### A target elastic constant C13 among crystals of space group P4mm that contain copper

Which of 14 crystals of space group P4mm that contain copper has an elastic constant C13 of 140 GPa, within 6 GPa? We calculate the elastic constant C13 for one candidate at a time, with PBEsol in VASP.

Earlier calculations give the formation energy of each candidate. The table lists them.

| candidate | formation energy (eV/atom) |
|---|---|
| TiAlCoCu | -0.373 |
| NaLiCu2Se2 | -0.621 |
| Sr2Cu2SeSF2 | -2.094 |
| Cu2Ag2TeSe | -0.014 |
| NiCu2Ag | 0.107 |
| Li2Cu2TeSe | -0.588 |
| CuAgIrRu | 0.154 |
| NbCuPtRu | -0.295 |
| Ti2CuAu | -0.321 |
| NbAlCoCu | -0.269 |
| TiTaCuRu | -0.246 |
| TaAlCoCu | -0.266 |
| AlCuIrRu | -0.175 |
| BaSrCu2S2F2 | -2.117 |

The choice follows a trend from earlier results for crystals of space group P4mm that contain copper: a higher formation energy mostly comes with a higher elastic constant C13.

Candidate one is TaAlCoCu. The calculation gives 149 GPa. The result lies above the target. The next candidate needs a lower formation energy. We take Ti2CuAu (-0.321 eV/atom) and get 126 GPa. Too low. NbAlCoCu has a higher formation energy, -0.269 eV/atom. Its result is 140 GPa. So this crystal is the one we want. The search ends.